Among 8 crystals of three elements, one with an elastic constant C11 of 233 GPa, within 10 GPa, is sought. Each candidate gets a separate PBE calculation in SIESTA 5.4.2. For each candidate, the mean nearest-neighbour distance from earlier calculations is as follows:

\begin{tabular}{lrr}
\hline
candidate & structure & mean nearest-neighbour distance (Å) \\
\hline
Mg2AsH & P4/mmm & 2.314 \\
KYF4 & R-3m & 2.322 \\
NiMoSi & half-Heusler & 2.424 \\
KTlBr2 & P-3m1 & 3.324 \\
TaMoC2 & P-3m1 & 2.235 \\
ScInN2 & R-3m & 2.292 \\
GaAlAs2 & P3m1 & 2.498 \\
FeCu2H6 & Fm-3m & 1.697 \\
\hline
\end{tabular}

Earlier results for crystals of three elements show that a larger mean nearest-neighbour distance mostly goes with a lower elastic constant C11. This guides the choice.

First calculated is GaAlAs2: 124 GPa. Below the target. Next is TaMoC2, whose mean nearest-neighbour distance is smaller at 2.235 Å, giving 515 GPa. Drawing a straight line through the two latest points gives a mean nearest-neighbour distance near 2.425 Å, so NiMoSi (2.424 Å) is next. It gives 240 GPa. This crystal fits the target, and no further candidates are needed.